For CoNi (R-3m), the thickness of a film with (11-20) faces is to be found at which the density of states near the Fermi level equals 1.369 states/eV per atom within 0.010 states/eV per atom. Runs are made with PBEsol in Quantum ESPRESSO 7.5. Runs are limited to the following settings: 3.7, 4.9, 6.1 and 7.3 Å.

The search is begun at 7.3 Å, where 1.317 states/eV per atom is found. At the outermost setting used in the first run, the value came out too low, which leaves only the settings on one side. Of these, 6.1 Å is taken next and gives 1.321 states/eV per atom. Since the target was approached but not reached, the search is continued to 4.9 Å, where 1.364 states/eV per atom is obtained. With this result inside the tolerance, the search is complete after three runs.

All runs are summarised in the following table, in chronological order.

```
thickness (Å)  DOS within 0.2 eV of the Fermi level (states/eV per atom)
7.3                                                                1.317
6.1                                                                1.321
4.9                                                                1.364
```